# Search for a target surface energy among films with (11-20) faces

For 12 films with (11-20) faces, the question is which one reaches a surface energy of 0.729 J/m² within 0.030 J/m². One candidate after another is calculated with PET-OMAD-S, using UPET.

Each candidate's mean nearest-neighbour distance, from earlier calculations, appears in the table below.

```
candidate           crystal structure    film  mean nearest-neighbour distance (Å)
Si3C(11-20)                      P3m1   8.4 Å                                1.990
CaLiAlF6(11-20)                  P312   5.0 Å                                1.795
In2PN(11-20)                     P3m1   3.8 Å                                2.152
CaGe2(11-20)                CdI2 type  18.3 Å                                2.683
CaMg2Bi2(11-20)                 P-3m1   4.8 Å                                2.928
MgO(11-20)                   P6_3/mmc   7.0 Å                                1.991
GeSb2Te2Se2(11-20)               R-3m   8.5 Å                                2.667
SrMg2N2(11-20)                  P-3m1   3.6 Å                                2.106
PdTeSe(11-20)                    P3m1   5.9 Å                                2.498
Zn3SeS2(11-20)                   P3m1   5.8 Å                                2.290
GeSiC2(11-20)                     R3m   7.9 Å                                1.698
CdGeN2(11-20)                    P3m1   9.9 Å                                1.908
```

For films with (11-20) faces, earlier results indicate that the surface energy is mostly lower where the mean nearest-neighbour distance is larger. This trend guides the choice.

1. First in line is CaMg2Bi2(11-20). Its calculated surface energy is 0.520 J/m².
2. This is too low, so a crystal with a smaller mean nearest-neighbour distance comes next: CaGe2(11-20), whose mean nearest-neighbour distance is 2.683 Å. It gives 0.725 J/m².

Since its value falls within the tolerance, this crystal is the one sought.